**Picking one of the point defects in crystals that contain nickel by its maximum gap near the Fermi level**

Among 12 point defects in crystals that contain nickel, one with a maximum gap near the Fermi level of 2.189 eV is wanted. Results within 0.070 eV count as a match. The maximum gap near the Fermi level comes from r2SCAN+rVV10 calculations in the unnamed plane-wave code, done for one candidate after another.

Earlier calculations provide the change in volume per atom of all candidates. These values are listed below.

| candidate | crystal structure | defect | change in volume (%) |
|---|---|---|---|
| NiO2 | CdI2 type | Pd-doped, cell of 54 atoms | 0.972 |
| Ni2SiO4 | spinel | F-doped, cell of 28 atoms | 1.972 |
| ScNiSb | half-Heusler | Pt-doped, cell of 48 atoms | 0.982 |
| MnNiHO3 | Cmc2_1 | Al-doped, cell of 24 atoms | -1.284 |
| GeNi2O4 | spinel | Cl-doped, cell of 56 atoms | 2.091 |
| MgTiNi2Sb2 | I-42d | Cu-doped, cell of 24 atoms | 0.861 |
| NiSnF6 | R-3 | Pt-doped, cell of 32 atoms | -1.836 |
| Ta2NiO6 | P4_2/mnm | Al-doped, cell of 36 atoms | -1.215 |
| TiNiO3 | R-3 | Al-doped, cell of 40 atoms | -0.729 |
| BaNiO2 | Cmcm | 12.5% Al | 0.418 |
| MnNiF6 | R-3 | Sn-doped, cell of 32 atoms | 3.081 |
| Y2ZnNiO6 | R-3 | Al-doped, cell of 40 atoms | -0.933 |

Among point defects in crystals that contain nickel, a larger change in volume per atom mostly goes with a smaller maximum gap near the Fermi level. This is known from earlier results. It helps us choose the next candidate.

I started with Al-doped Ta2NiO6. The calculation gives 1.788 eV. The result falls short of the target. The next crystal needs a smaller change in volume per atom. Pt-doped NiSnF6 fits this with -1.836 %. Its result is 2.217 eV. The search ends with Pt-doped NiSnF6. Its value of 2.217 eV meets the target.